Find one of 11 crystals of space group Cmmm that contain oxygen whose band gap is 3.2 eV, within 0.1 eV. You compute the candidates one after another using PBEsol in ABINIT.

We start from known values. The next table gives the formation energy of each candidate from earlier work.

```
candidate,formation energy (eV/atom)
V4C3O,-0.912
HfSnO4,-2.634
Ba2SrTi3O9,-3.231
SnSiO4,-2.116
Ba2SrZr3O9,-3.356
Zr4C3O,-1.462
Ti4C3O,-1.447
Y4TeSeO4,-3.091
TiSiO4,-2.916
NbMo3O8,-2.155
HfSiSn2O8,-2.353
```

For crystals of space group Cmmm that contain oxygen, previous calculations show that formation energy and band gap mostly move in opposite directions. A higher formation energy thus points to a smaller band gap, and we choose accordingly.

NbMo3O8 comes first, with a band gap of 0.0 eV.

Since the value falls short of the target, Ba2SrTi3O9 comes next, with a lower formation energy of -3.231 eV/atom. It gives 1.8 eV.

Too low, so you choose Ba2SrZr3O9, whose formation energy is lower at -3.356 eV/atom. The calculation gives 3.2 eV.

That matches the target of 3.2 eV, and the search ends after three runs.